Using SCAN in VASP, we calculate the degree of spin polarisation near the Fermi level of one candidate at a time, looking among 11 crystals that contain platinum for one that gives 51.47 % within 2.00 %. The table below lists the mean nearest-neighbour distance of each candidate, taken from earlier calculations.

```
candidate,mean nearest-neighbour distance (Å)
Fe2CoNi4Pt (Pmmm),2.481
NiPt (P4/mmm),2.601
Ni3Pt (Cu3Au type),2.540
CoPt (R-3m),2.621
FeCo2Pt (C2/m),2.518
FePt3 (Cu3Au type),2.717
CoPt (CsCl type),2.599
VPt3 (Cu3Au type),2.726
FePt (P4/mmm),2.658
V2NiPtSi2 (R3m),2.351
CoNi6Pt (R-3m),2.384
```

Among crystals that contain platinum, earlier results show that the degree of spin polarisation near the Fermi level is mostly lower when the mean nearest-neighbour distance is larger. This guides our choice of candidate.

First up is CoPt (R-3m), for which we obtain 61.24 %. Too high. The next candidate should have a larger mean nearest-neighbour distance, so we take FePt3, at 2.717 Å, and get 17.15 %. If the mean nearest-neighbour distance and the result were linked by a straight line, the target would sit at about 2.642 Å. We choose FePt, whose mean nearest-neighbour distance of 2.658 Å is closest, and get 51.97 %. After three runs, we have our answer: FePt, with 51.97 %, meets the target of 51.47 %.